### Selecting a crystal by density among crystals of space group P4/mmm

Here, 11 crystals of space group P4/mmm are candidates, and the task is to find one whose density is 3.12 g/cm³, within 0.20 g/cm³. Density is calculated for each in turn with SevenNet-l3i5 in SevenNet 0.13.0.

Each candidate's mean atomic mass is known beforehand and shown in the table below.

<table>
<tr><th>candidate</th><th>mean atomic mass (u)</th></tr>
<tr><td>CsNaAu2</td><td>137.46</td></tr>
<tr><td>Cr6RhRuN2</td><td>54.40</td></tr>
<tr><td>BaSrNb2O6</td><td>50.68</td></tr>
<tr><td>Co7Cu</td><td>59.51</td></tr>
<tr><td>MnZn2Cu</td><td>62.31</td></tr>
<tr><td>Cu6SnSb</td><td>77.72</td></tr>
<tr><td>Sr2NbInO6</td><td>47.90</td></tr>
<tr><td>Ca2ZrTiO6</td><td>31.52</td></tr>
<tr><td>ScNbPb2O6</td><td>64.83</td></tr>
<tr><td>Mg4GeC</td><td>30.31</td></tr>
<tr><td>LiInO</td><td>45.92</td></tr>
</table>

The choice is guided by earlier results for crystals of space group P4/mmm: those with a higher mean atomic mass mostly have a higher density.

LiInO is the first candidate. Its density is 5.67 g/cm³. Too high. Next comes Mg4GeC, whose mean atomic mass is lower at 30.31 u, and it gives 2.88 g/cm³. From a linear estimate through the last two results, the target lies near a mean atomic mass of 31.65 u. The closest remaining candidate is Ca2ZrTiO6, at 31.52 u, giving 4.00 g/cm³. Across three runs, the search did not find the wanted crystal. Going by the results and the guiding rule, its mean atomic mass ought to be between 30.31 u and 31.52 u. None of the untried candidates is in that range. The closest result came from Mg4GeC, at 2.88 g/cm³.